**Finding the biaxial strain in the (0001) plane at which W2TeSe2S (P3m1) reaches a set band gap**

Target for W2TeSe2S (P3m1): a band gap of 0.6 eV, within 0.1 eV. I vary the biaxial strain in the (0001) plane and calculate each setting with GLLB-SC in GPAW. The structures were relaxed beforehand with HSE06+D3, not with the method used here. I can only run the calculations at -0.8, 0, +0.8 and +1.6 %.

I start at +0.8 %, which gives 0.8 eV. Too high. With a single run I cannot tell the direction, so I make a second run at -0.8 %, which gives 1.3 eV. A straight line through the last two runs reaches the target at about +1.44 %. The nearest available setting is +1.6 %, which gives 0.6 eV. That is within the tolerance, so I stop here after three runs.

Below is each run from the steps above, kept in the order I carried them out.

| strain (%) | band gap (eV) |
|---|---|
| 0.8 | 0.8 |
| -0.8 | 1.3 |
| 1.6 | 0.6 |